Calculations with PET-MAD-S 1.6 in UPET are used to identify the biaxial strain in the (0001) plane that brings the mean nearest-neighbour distance of Rb6CuAuO2 (P-6m2) to 2.9074 Å, within 0.0020 Å. Only the settings 0, +1.2, +2.4 and +3.6 % are accessible to calculation.

The first run, at 0 %, gives 2.8937 Å. It is known that stretching a crystal usually moves its atoms apart. As the value at this stage is too low, the search proceeds to +2.4 %, which gives 2.9184 Å. A straight line through the last two runs reaches the target at about +1.3 %. The nearest available setting is +1.2 %, which gives 2.9061 Å. The target is thereby reached within the tolerance, and the search closes after three runs.

The complete set of runs is given in the table below, in chronological order.

```
strain (%),mean nearest-neighbour distance (Å)
0,2.8937
2.4,2.9184
1.2,2.9061
```